Picking a crystal by band gap from among crystals that contain zirconium

Let's find a crystal among 16 crystals that contain zirconium whose band gap is 0.606 eV, within 0.100 eV. We run GPAW with PBE+D3(BJ) on one candidate at a time. We start from what earlier calculations tell us about the formation energy of each candidate:

```
candidate   structure  formation energy (eV/atom)
ZrHfBr6Cl2         P1                       -1.73
ZrHfSi2O8        Pmm2                       -2.65
ZrSnCl8            P2                       -1.50
ZrHf2TiS8        C2/m                       -1.62
ZrHfV2Te8        P2/m                       -0.56
ZrHf3Se5S3       P3m1                       -1.48
ZrVSe2S2        P-3m1                       -1.06
Zr2TiSe5S          Cm                       -1.32
Zr2HfTaS8        P3m1                       -1.54
ZrHfSe2S2          Cm                       -1.52
ZrHfTe2S2          Pm                       -1.27
ZrCl         wurtzite                       -0.96
ZrSn2SeS5        P3m1                       -0.90
ZrHfBr7Cl          P1                       -1.69
ZrTi2SnS8        C2/m                       -1.20
ZrPCl            P3m1                       -1.19
```

Earlier results for crystals that contain zirconium show that those with a higher formation energy mostly have a smaller band gap, and we use this to guide the choice. The first candidate is ZrPCl, which gives 1.730 eV. Too high. ZrSn2SeS5, whose formation energy is -0.90 eV/atom, is higher in formation energy and gives 0.567 eV. So this crystal is the one we wanted, and we are done.